### Which of the crystals that contain bismuth has the wanted Young's modulus

Out of 14 crystals that contain bismuth, I wanted one whose Young's modulus came to 148.23 GPa within 4.00 GPa. I ran PBEsol calculations in SIESTA, one candidate after another. Earlier calculations had given the formation energy for every candidate, listed below.

```
candidate,structure,formation energy (eV/atom)
MgGeBi2,I-42d,0.11
CuBiO2,R-3m,-0.82
Li4Mg4BiAs3,P-43m,-0.63
CaLiBi,half-Heusler,-0.73
Li9BiSb2,Immm,-0.63
Li3Bi,P6_3/mmc,-0.54
LiBiO3,R3c,-1.22
Al2BiAs,P-4m2,-0.11
Li4Mg4Bi3As,P-43m,-0.47
Sr6BiSbN2,Fm-3m,-1.16
BiO2,fluorite,-0.96
ScBi,rock salt,-0.72
CaMg2Bi2,P-3m1,-0.57
Bi4PClO4,C2/m,-0.97
```

For crystals that contain bismuth, a higher formation energy had mostly gone with a lower Young's modulus in earlier results. I chose candidates with that in mind. The first candidate was Sr6BiSbN2, and its Young's modulus came out as 98.40 GPa. Too low, so I moved to a lower formation energy and tried LiBiO3, whose formation energy is -1.22 eV/atom. The result was 146.37 GPa. That matched the target of 148.23 GPa within the tolerance, which made this crystal the answer.